We seek the biaxial strain in the (001) plane at which the in-plane stress of NbRuO4 (Cmmm) equals 3.974 GPa to within 0.600 GPa. The calculations use PBE as implemented in VASP. Runs are limited to -2.4, -1.2, +1.2 and +2.4 %, and no intermediate settings are available.

A first calculation is made at −1.2 % and gives −1.763 GPa. Physically, more stretching needs more tensile stress. As the value so far is too low, the next run was made with +2.4 %, which yields 7.616 GPa.

A straight line through the last two runs reaches the target at about +1.0 %. The nearest available setting is +1.2 %, which gives 3.858 GPa. This lies within the tolerance, and the search is complete after three runs in total.